To determine the biaxial strain in the (001) plane at which NbAlO4 (Cmmm) attains a volume per atom of 10.42 Å³, within 0.02 Å³, a series of PBE calculations was carried out in VASP. Only the settings -1, 0, +1 and +2 % can be examined, as the runs are restricted to these values.

The value obtained at 0 %, the starting point, is 10.57 Å³. Because stretching a crystal usually gives it more volume, a result that is too high points to the side of the range where -1 % lies, and the run at that setting gave 10.42 Å³. That result falls within the tolerance, which brought the search to an end.